## Locating the biaxial strain in the (010) plane at which TiCl2F2 (Cmmm) reaches a target mean nearest-neighbour distance

The question here is at which biaxial strain in the (010) plane the mean nearest-neighbour distance of TiCl2F2 (Cmmm) reaches 2.0539 Å, within 0.0009 Å. We answer it with CHGNet 0.3.0+D3(BJ) calculations in the chgnet package. Keep in mind that calculations can be run only at -1, -0.5, 0, +0.5 and +1 %, so the answer has to be one of these settings.

The search begins at 0 %, with a result of 2.0584 Å. The result so far is too high, and stretching a crystal usually moves its atoms apart. On that basis the search continues with -0.5 %, which returns 2.0540 Å. This is within the tolerance, so the search ends here.